InP (zinc blende): finding the thickness of a film with (110) faces for a given band gap

Task: determine the thickness of a film with (110) faces for which the band gap of InP (zinc blende) equals 0.94 eV to within 0.05 eV, using PBEsol calculations in Quantum ESPRESSO. The crystal structures had previously been relaxed with PBE. Restrict the search to 4.2, 8.4, 12.6 and 16.9 Å, since these are the only settings at which runs can be carried out.

We start at 8.4 Å and obtain 1.19 eV. The value is above the target. With a single run the direction is unknown, so we try 12.6 Å, which gives 0.96 eV. That lies within the tolerance, and the search is complete after two runs.